A hunt through crystals with the cubic Laves structure for a given formation energy

Candidate by candidate, PBE calculations in ABINIT 10.8.3 test 10 crystals with the cubic Laves structure for a formation energy within 0.020 eV/atom of 0.348 eV/atom.

The table below shows the mean nearest-neighbour distance of every candidate, taken from earlier calculations.

| candidate | mean nearest-neighbour distance (Å) |
|---|---|
| TaRu2 | 2.6930 |
| ZrV2 | 2.7508 |
| ZrW2 | 2.8628 |
| KBi2 | 3.5967 |
| HfV2 | 2.7383 |
| Ru2W | 2.6581 |
| TaV2 | 2.6689 |
| ZrMo2 | 2.8465 |
| Ru2Mo | 2.6601 |
| NaBi2 | 3.5314 |

Among crystals with the cubic Laves structure, a larger mean nearest-neighbour distance mostly goes with a lower formation energy, according to earlier results. The search uses this to pick its next candidate.

1. The first candidate is KBi2, and its formation energy comes out at −0.296 eV/atom.
2. To raise the value, we try Ru2W, with a mean nearest-neighbour distance of 2.6581 Å, which is smaller. It returns 0.345 eV/atom.

That matches the target of 0.348 eV/atom, and the search ends after two runs.